# MnBi2Te4 (R-3m): biaxial strain in the (0001) plane needed for a given maximum atomic spin moment

For MnBi2Te4 (R-3m), the question is which biaxial strain in the (0001) plane gives a maximum atomic spin moment of 4.635 μB within 0.005 μB. Each run is an LDA calculation in CP2K 2026.2. Structures used here come from an earlier relaxation with rev-vdW-DF2. The answer is limited to the computed settings, which are -3, -1.5, 0, +1.5 and +3 %.

First run: +3 %, giving 4.655 μB. Because the first run, at the end of the range, gave too high a value, all remaining candidates lie on one side. The next is 0 %, with a result of 4.615 μB. A straight line through the last two runs reaches the target at about +1.5 %. The nearest available setting, +1.5 %, gives 4.636 μB. The result meets the target of 4.635 μB within the tolerance. The search is complete.

The table below gives every run in the order it was made.

| strain (%) | max. spin moment of an atom (μB) |
|---|---|
| 3 | 4.655 |
| 0 | 4.615 |
| 1.5 | 4.636 |